Which of the 8 crystals that contain tellurium has an effective electron mass of 0.19 mₑ? A result within 0.02 mₑ is accepted, and the effective electron mass is obtained for each candidate separately from r2SCAN calculations in GPAW. The calculations were performed on structures previously relaxed with r2SCAN+D3(BJ).

The following values of the band gap are available from earlier calculations.

| candidate | structure | band gap (eV) |
|---|---|---|
| Ga8Te3Se3S2 | Pm | 1.10 |
| Al8Te3Se3S2 | Pm | 1.27 |
| Al5Ga3Te3Se3S2 | Pm | 1.31 |
| GaTe | C2/m | 1.31 |
| Ga2TeSe | P3m1 | 0.90 |
| Al7GaTe3Se3S2 | Pm | 1.36 |
| Al2Ga6TeSe7 | P3m1 | 0.86 |
| Al2TeSe | P3m1 | 1.35 |

Among crystals that contain tellurium, a larger band gap has mostly been found to go with a larger effective electron mass. The choice of candidates is guided accordingly.

The search is begun with Ga2TeSe, for which 0.14 mₑ is obtained.

As the result is too low, Ga8Te3Se3S2 is taken next, its band gap of 1.10 eV being larger. The calculation gives 0.19 mₑ.

Since the target of 0.19 mₑ is met within the tolerance, this crystal is taken as the answer.